**Share of Nb replaced by V at which Nb6CoRh (Pm-3) attains the wanted Debye temperature**

Sought is the share of Nb replaced by V at which Nb6CoRh (Pm-3) has a Debye temperature of 413.5 K, within 5.0 K. Calculations with r2SCAN in the unnamed plane-wave code are used. Only 0, 16.7, 50, 83.3 and 100 % are supported as settings for new runs.

At 83.3 %, a value of 515.0 K is obtained. The value is too high. To find which way to go, a run at 100 % is made, giving 556.1 K. The linear estimate based on the last two runs is 42 %. Taking the nearest available setting, 50 %, yields 456.9 K. From a straight line through the last two results, the target is expected at about 28 %. The run at 16.7 %, the nearest possible, gives 426.4 K. A linear estimate from the last two runs puts the target near 3 %. At 0 %, the closest setting available, 414.4 K is obtained. The target of 413.5 K is thus met within the tolerance, and the search is concluded after five runs.